**Screening crystals of space group P31m for a given transverse speed of sound**

Question: which of 11 crystals of space group P31m reaches a transverse speed of sound of 1.51 km/s, within 0.05 km/s? Candidates are taken one by one and calculated with Stillinger-Weber in LAMMPS. For every candidate the mean atomic mass is known in advance. It is given in the table below.

```
candidate      mean atomic mass (u)
Zn6Cd6TeSe2S9                 68.37
ZnHg8Te6S3                   140.66
Cd6TeS5                       80.20
Zn6TeS5                       56.68
Cd6SeS5                       76.14
CdHg5Te6                     156.75
Hg6TeS5                      124.29
Zn3Hg3TeSe2S3                 98.30
Cd6Se5S                       91.78
Cd5HgTe6                     127.35
ZnCd5SeS5                     72.23
```

For crystals of space group P31m, earlier results suggest that mean atomic mass and transverse speed of sound move in opposite directions: a higher mean atomic mass usually means a lower transverse speed of sound. This is how the candidates are chosen.

The search begins with ZnCd5SeS5, whose transverse speed of sound is 2.84 km/s.

The result is too high. We move to a crystal with a higher mean atomic mass, CdHg5Te6 (156.75 u), which gives 1.41 km/s.

A linear estimate through the last two points gives a mean atomic mass of about 150.84 u. The remaining crystal closest to that is ZnHg8Te6S3, at 140.66 u. It comes out at 1.48 km/s.

Since this lies within the tolerance, the search ends with this crystal.